**Setting the shortest interatomic distance of Li2S (antifluorite) through the pressure**

Using PBEsol in the unnamed plane-wave code, I looked for the pressure that brings the shortest interatomic distance of Li2S (antifluorite) to 2.471 Å, to within 0.008 Å. I should say that runs are possible at -2, -1, 0, 0.3, 0.7, 1.5, 3, 5, 7.5 and 10 GPa and at nothing in between.

At 10 GPa, the first calculation gave 2.313 Å.

The value so far is too low. Since pressure usually brings the atoms closer together, the next setting belongs on the side that corrects this, so I tried 7.5 GPa, which gives 2.339 Å.

Drawing a straight line through the last two results puts the target at roughly -5.19 GPa. The closest setting I could use was -2 GPa, and it gave 2.492 Å.

A straight line through the last two runs reaches the target at about -0.70 GPa. The nearest setting available is -1 GPa, which gave 2.469 Å.

That meets the target within the tolerance, so there was no need to go further. In all, the search used four runs.

I have collected all of these runs in the table below, kept in the order in which they were made.

| pressure (GPa) | shortest distance (Å) |
|---|---|
| 10 | 2.313 |
| 7.5 | 2.339 |
| -2 | 2.492 |
| -1 | 2.469 |